The share of Ga replaced by In at which GaS (R-3m) reaches the band gap I was after

My question here is simple: what share of Ga replaced by In brings the band gap of GaS (R-3m) to 2.41 eV, give or take 0.04 eV? To find out, I ran HSE06+D3(BJ) calculations in VASP. The structures themselves come from an earlier relaxation with r2SCAN+D3(BJ). The settings available to me were limited to 0, 25, 50, 75 and 100 %.

At 100 %, the result is 1.64 eV. Because I had started at an extreme setting and fallen short, there was only one direction left to go. I moved to 50 % and obtained 2.07 eV. Fitting a straight line to the last two runs points to about 10 %. The nearest setting, 0 %, gives 2.41 eV. This is within the tolerance, so the search is over.

Here is the full record of those runs, in the order they were made.

| share replaced (%) | band gap (eV) |
|---|---|
| 100 | 1.64 |
| 50 | 2.07 |
| 0 | 2.41 |